# Finding the pressure that gives ZnCu2PbSe4 (I-4) a chosen lattice parameter a

For ZnCu2PbSe4 (I-4), the lattice parameter a should reach 5.556 Å, give or take 0.008 Å. The setting varied is the pressure, and each run uses PBEsol in the unnamed plane-wave code. Runs are available only at the following settings: 0, 2, 4 and 6 GPa.

The first calculation is done at 0 GPa and comes out at 5.711 Å.

The value so far is too high. Since pressure usually shortens the lattice parameters, the next setting to try is 2 GPa, and it gives 5.654 Å.

Drawing a straight line through the last two results puts the target near 5.4 GPa. The closest setting on offer is 6 GPa, and it gives 5.561 Å.

The result lies within the tolerance, and the search is finished.